I went looking among 12 crystals that contain tellurium for one with a volume per atom of 22.6 Å³ (tolerance 0.8 Å³), running SevenNet with SevenNet-l3i5 on one candidate after another. These are the candidates, each with its known mean atomic mass:

| candidate | mean atomic mass (u) |
|---|---|
| HfTeO4 (Cmmm) | 61.68 |
| Zn3Te2Se (Cmc2_1) | 88.39 |
| SrMgTeO (Cmcm) | 63.88 |
| TeO2 (rutile) | 53.20 |
| Pb6Te5Se (P-3m1) | 163.35 |
| Cd5Te2SeS2 (I-4m2) | 96.03 |
| Na2TeO4 (Fddd) | 33.94 |
| TlBiTeSe (P4/mmm) | 154.98 |
| CoPb2TeO6 (Fm-3m) | 69.69 |
| KBiTe2 (R-3m) | 125.82 |
| Cr5Te5S3 (Cm) | 76.47 |
| GeSb2Te4 (R-3m) | 118.08 |

Among crystals that contain tellurium, a higher mean atomic mass has mostly gone with a larger volume per atom in earlier results. I let that steer which candidate to try.

I began with Cd5Te2SeS2 and found a volume per atom of 30.7 Å³. Too high. Next I took HfTeO4, whose mean atomic mass is lower (61.68 u), and got 13.7 Å³. Joining the last two results with a straight line, I expected the target at a mean atomic mass of roughly 79.66 u. So I took Cr5Te5S3 (76.47 u) and got 22.8 Å³. So the answer is Cr5Te5S3, with 22.8 Å³. I needed three runs to get there.